# Determination of the biaxial strain in the (100) plane that yields a target in-plane stress in Al3InP4 (Amm2)

This section determines the biaxial strain in the (100) plane at which the in-plane stress of Al3InP4 (Amm2) equals 1.53 GPa to within 0.30 GPa, using PBEsol calculations in VASP. Only the settings -2, -1, +1 and +2 % are accessible to the calculations.

The search begins at +2 %, where the value is 3.13 GPa. The current value is too high. It is known that more stretching needs more tensile stress. The search therefore moves to -1 %, which yields -1.62 GPa. The straight line through the two most recent results meets the target at roughly +1.0 %. At +1 %, the nearest setting that can be used, the calculation gives 1.58 GPa. The result is within the tolerance, so the search is complete after three runs.